The question here is which biaxial strain in the (111) plane gives RbF (rock salt) a minimum direct gap of 9.091 eV, within 0.010 eV, and we settled it with G0W0@PBE calculations in VASP. The geometries used here come from earlier relaxations with PBEsol. The available runs are restricted to 0, +0.8, +1.6 and +2.4 %, and intermediate settings were not computed.

The first run, at +1.6 %, gives 9.014 eV. The value is below the target, but a single run gives no direction, so we tried +2.4 % next and obtained 8.975 eV. The last two runs, joined by a straight line, suggest roughly +0.02 %, and the nearest setting we could use, 0 %, yields 9.116 eV. A linear estimate from the last two runs points to about +0.43 %. We used +0.8 %, as near to this as possible, and found 9.062 eV. Between the neighbouring settings 0 % and +0.8 % the result crosses the target of 9.091 eV, but neither lies within the tolerance, so no available setting fits. Of the two, 0 % comes closest with 9.116 eV, and a linear estimate puts the target at about +0.37 %.